Which of these 15 crystals of space group Cmmm that contain selenium has a density of 4.7 g/cm³, within 0.1 g/cm³? We find out by calculating one candidate after another with r2SCAN in VASP 6.6.1.

The mean atomic mass is known for all candidates. Here it is:

```
candidate	mean atomic mass (u)
Mg6Te5Se	71.90
Mg3ZnTe2Se2	68.93
Ta2Se5	108.11
Zr3HfSe8	90.33
TeSe3	91.13
Bi4TeSeO4	110.65
Sn8Pb2Te8SeS	124.80
Mg3ZnSe4	56.77
AlWSe4	87.78
W2MoSe9	97.86
HfTiSe4	90.37
Ta3WSe8	113.20
BiSbSeO2	88.34
HfSnSe4	102.18
GeSnSe4	84.54
```

Earlier results for crystals of space group Cmmm that contain selenium show that those with a higher mean atomic mass mostly have a higher density. That guides the choice here.

First candidate: Sn8Pb2Te8SeS. Its density comes out at 6.6 g/cm³. Too high. So next a crystal with a lower mean atomic mass: W2MoSe9, whose mean atomic mass is 97.86 u. It gives 5.0 g/cm³. On a straight line through the last two points, the target needs a mean atomic mass of roughly 92.81 u. Nearest among those left: TeSe3, at 91.13 u. It gives 6.1 g/cm³. The rule of thumb fails for TeSe3: its result moves away from the target. The mean atomic mass is not the whole story, and we keep going. Since that is too high, we pick a crystal with a lower mean atomic mass, namely Mg6Te5Se at 71.90 u. It gives 4.7 g/cm³. This is the crystal that was sought, with a value matching 4.7 g/cm³.